Calculations with PBE in VASP 6.6.1 are run on one candidate at a time to find which of 16 crystals of space group Pmc2_1 has a minimum direct gap of 1.15 eV, within 0.20 eV. Earlier calculations supply the formation energy of the candidates, and the table below gathers these values.

```
candidate  formation energy (eV/atom)
ScNbO4                        -3.0433
TaGaO4                        -2.3428
LiHO                          -1.5618
TaNbAg2S6                     -0.6321
ZrTiO4                        -3.1816
MgZnSi2O6                     -2.3116
Cu2IBr                        -0.2804
ZnCdSnO4                      -1.3637
VGaO4                         -1.9815
YGaN2                         -0.9109
ZrGeO4                        -2.3713
CaF2                          -3.7491
AgSbO2                        -0.7755
SrF2                          -3.7407
Zn2SeS                        -0.7452
MgHf2ZnO6                     -2.8829
```

For crystals of space group Pmc2_1, earlier results show that the formation energy and the minimum direct gap mostly move in opposite directions, with a higher formation energy usually meaning a smaller minimum direct gap. This pattern guided which candidates were tried.

Calculating ZrGeO4 first yields a minimum direct gap of 2.19 eV.

Since the value lies above the target, the search moves to a higher formation energy and takes LiHO (-1.5618 eV/atom), which yields 4.58 eV.

The result for LiHO moved away from the target, against the rule of thumb, which shows that the formation energy is not all that matters. The search continues from here. Being above the target, this calls for a higher formation energy. The next candidate is therefore Cu2IBr, whose formation energy of -0.2804 eV/atom leads to 0.80 eV.

Drawing a straight line through the two most recent results places the target near a formation energy of -0.3990 eV/atom. The nearest remaining candidate is TaNbAg2S6 (-0.6321 eV/atom), which yields 0.46 eV.

With TaNbAg2S6, the result moved the wrong way despite the rule of thumb, so other factors besides the formation energy play a part. The search is continued. Since the value lies below the target, the search moves to a lower formation energy and takes YGaN2 (-0.9109 eV/atom), which yields 1.36 eV.

According to a linear estimate based on the last two results, a formation energy of about -0.8458 eV/atom should meet the target. Of the remaining candidates, AgSbO2 lies closest at -0.7755 eV/atom, and the calculation returns 1.08 eV.

That result matches the target of 1.15 eV, so this crystal is the one that was sought.